### A target minimum direct gap among crystals of 5 elements

Which of 11 crystals of 5 elements has a minimum direct gap of 3.60 eV, to within 0.10 eV? The minimum direct gap is calculated with PBEsol in VASP, one candidate at a time.

Each candidate's mean atomic mass is known beforehand. The values are as follows.

| candidate | structure | mean atomic mass (u) |
|---|---|---|
| VPb2Se2ClO8 | P2_1 | 56 |
| Li4H4SeSO10 | P1 | 15 |
| AlGaIn2As2P2 | Pmm2 | 67 |
| Ta2BiPSe4O4 | Cm | 82 |
| BaGaBCl2O3 | P6_3/m | 42 |
| Mg3ZnTeSe2S | Amm2 | 57 |
| BaCaZrHfO6 | Pm | 54 |
| CsRbIn2BrCl5 | Imm2 | 71 |
| SrZrSnPbO6 | I-4 | 60 |
| BaMgZrHfO6 | Pmmm | 53 |
| Lu2AlGaS5O | Cm | 62 |

Earlier results suggest a rule for crystals of 5 elements. Those with a higher mean atomic mass mostly show a smaller minimum direct gap, and the next candidate is picked accordingly.

For Mg3ZnTeSe2S, the first candidate, the minimum direct gap is 0.78 eV. Since the value is too low, Li4H4SeSO10 is chosen for its lower mean atomic mass of 15 u. Its result is 4.29 eV. Since the value is too high, BaGaBCl2O3 is chosen for its higher mean atomic mass of 42 u. Its result is 4.29 eV. That is too high, so next comes a crystal with a higher mean atomic mass: BaCaZrHfO6, at 54 u. It gives 3.64 eV. This is the crystal in question, and the search ends.